Which pressure gives Zn3P2 (Ia-3) the wanted volume per atom

For Zn3P2 (Ia-3), we look for the pressure at which the volume per atom equals 15.848 Å³ to within 0.100 Å³. Each run uses r2SCAN in VASP 6.6.1. The setting can take the values 0, 5, 10, 15 and 20 GPa, and runs at intermediate settings are not possible.

The search begins at 0 GPa, which gives 18.229 Å³. The value so far is too high. Since pressure lowers the volume per atom, the next run moves to 5 GPa. It gives 17.236 Å³. Drawing a straight line through the last two points gives about 12.0 GPa. The nearest setting we can use, 10 GPa, yields 16.463 Å³. From the last two runs, a linear estimate gives 14.0 GPa. At 15 GPa, the closest available setting, the result is 15.845 Å³. The result is close enough to 15.848 Å³, and no further runs are needed.